For Si4GeSnN8 (Pm), the strain along [100] under uniaxial stress is varied until the effective hole mass comes to 2.476 mₑ within 0.005 mₑ. Runs use tblite with GFN1-xTB. The available settings are -1, -0.5, 0, +0.5 and +1 %. Runs at other settings are not possible.

Starting at 0 %, the result is 2.424 mₑ. To find the direction from a result that is too low, a second run is made at -1 %, giving 2.478 mₑ. The tolerance is met, which completes the search after two runs. Interpolated setting for exactly 2.476 mₑ: about -0.963 %.